# How pressure controls the volume per atom of SnSiO4 (Pmma)

Goal of this search: a volume per atom of 21.20 Å³ for SnSiO4 (Pmma), with a tolerance of 0.05 Å³. The setting varied is pressure. Calculations use PET-MAD-S 1.6 in UPET 0.3.1. We may pick from 0, 1.5, 3, 4.5 and 6 GPa. No other setting can be run.

Run one is at 0 GPa. It yields 22.01 Å³.

We know that pressure lowers the volume per atom. The current value is too high. This points to 1.5 GPa as the next setting. The result is 21.73 Å³.

Next comes a linear estimate. The last two runs point to about 4.3 GPa. At 4.5 GPa, the closest setting, the result is 21.23 Å³.

The result matches 21.20 Å³ within the tolerance. We stop here.

Below, the same runs are shown as a table, from first to last.

\begin{tabular}{lr}
\hline
pressure (GPa) & volume per atom (Å³) \\
\hline
0 & 22.01 \\
1.5 & 21.73 \\
4.5 & 21.23 \\
\hline
\end{tabular}